This section looks for a maximum zone-centre phonon frequency without LO shift of 524.00 cm⁻¹, to within 4.00 cm⁻¹, among 8 crystals of space group P3m1 that contain germanium. The maximum zone-centre phonon frequency without LO shift of each candidate is computed separately with Tersoff in LAMMPS.

The following table gives each candidate with its volume per atom, taken from earlier calculations.

```
candidate	volume per atom (Å³)
SiGe7	22.28
Si3Ge	20.64
SiGe5	22.16
SiGe3	21.94
Si2Ge	20.85
Si5Ge3	20.95
Si5Ge	20.44
Si7Ge5	21.06
```

Among crystals of space group P3m1 that contain germanium, a larger volume per atom has mostly gone with a lower maximum zone-centre phonon frequency without LO shift in earlier results, and the search uses this as a guide. A first calculation for SiGe3 gives 427.12 cm⁻¹. This is too low, so a crystal with a smaller volume per atom is next: Si3Ge, with a volume per atom of 20.64 Å³. It gives 517.74 cm⁻¹. Joining the last two results by a straight line gives about 20.55 Å³ as the volume per atom for the target. Si5Ge, with 20.44 Å³, is nearest among those left and gives 524.82 cm⁻¹. With a result inside the tolerance, this is the crystal sought, found after three runs.